Searching crystals of space group P-3m1 for a target minimum optical phonon frequency

Using the unnamed code with PBEsol, minimum optical phonon frequency is calculated candidate by candidate to find which of 11 crystals of space group P-3m1 reaches 54.37 cm⁻¹ within 6.00 cm⁻¹.

For each candidate, the volume per atom from earlier calculations is shown below.

| candidate | volume per atom (Å³) |
|---|---|
| InAuPd2Sn2 | 19.37 |
| Mg3Bi2 | 27.60 |
| Ge3Sn | 25.67 |
| AlWN2 | 9.16 |
| TiAlWC | 13.24 |
| Ba2SrF6 | 18.15 |
| HfNb2CN2 | 11.02 |
| VWC2 | 9.77 |
| HfMo2C3 | 10.75 |
| LaSc2N3 | 13.21 |
| MnFe2Ni9 | 10.68 |

Among crystals of space group P-3m1, a larger volume per atom has mostly gone with a lower minimum optical phonon frequency in earlier results. The choice of candidates follows this trend. The calculation for InAuPd2Sn2 comes first and returns 47.32 cm⁻¹. Since the value is too low, TiAlWC is tried next, having a smaller volume per atom of 13.24 Å³. It yields 87.87 cm⁻¹. A straight line through the last two results puts the target at a volume per atom of about 18.30 Å³. Closest among those left is Ba2SrF6 (18.15 Å³), which gives 59.52 cm⁻¹. Since this agrees with the target of 54.37 cm⁻¹, the search ends with this crystal.